This entry determines the pressure at which InF3 (R-3c) attains a minimum direct gap of 7.98 eV, within a tolerance of 0.01 eV. The calculations use GLLB-SC and were run in GPAW. All structures used here were first relaxed with r2SCAN. Only the settings 0, 5, 10 and 15 GPa are accessible to calculation.

Starting at 0 GPa, one obtains 7.89 eV. The first run used a setting at one end of the available range, and its result was too low. Only settings on one side therefore remain, and the next run uses 10 GPa, which gives 8.00 eV.

With the target between the values found at 0 GPa and 10 GPa, the search continues at 5 GPa, which gives 7.94 eV. No available setting meets the tolerance. The results for 5 GPa and 10 GPa, which are neighbours, enclose the target of 7.98 eV, and linear interpolation between them places it at about 8.3 GPa. The nearest result is that of 10 GPa, namely 8.00 eV.